To find the biaxial strain in the (001) plane that gives Nb4AsP3 (Pmm2) a density of 6.879 g/cm³ (within 0.010 g/cm³), I ran a series of PET-OMat-S calculations in UPET 0.3.1. The set of settings is fixed at -2, -1, 0, +1 and +2 %, and runs outside that set are not possible.

The first run, at 0 %, gives 6.748 g/cm³.

Here it helps to recall that stretching a crystal usually lowers its density. The value is currently too low, so the next run uses −1 % and gives 6.814 g/cm³.

From a straight line through the two most recent results, the target should be at about −2.0 %. The run at −2 %, as close as possible to that, gives 6.882 g/cm³.

That is within tolerance of the target, so the search stops here.